The aim of this series of runs is to find the biaxial strain in the (0001) plane at which the mean nearest-neighbour distance of AlGaIn2O6 (R3) reaches 1.9996 Å, within 0.0010 Å. Each run is a PBEsol calculation in VASP 6.6.1. Because runs are possible only at 0, +0.8, +1.6 and +2.4 %, any setting outside this list lies beyond what the data set can address.

The initial run is made at 0 % and gives 1.9766 Å. The value so far was too low, and since stretching a crystal usually moves its atoms apart, the search moved to +1.6 %, which gave 1.9916 Å. A straight line through the last two runs reaches the target at about +2.45 %. The nearest available setting is +2.4 %, and the run there gives 1.9996 Å. This is within the tolerance of the target, so the search ended here after three runs.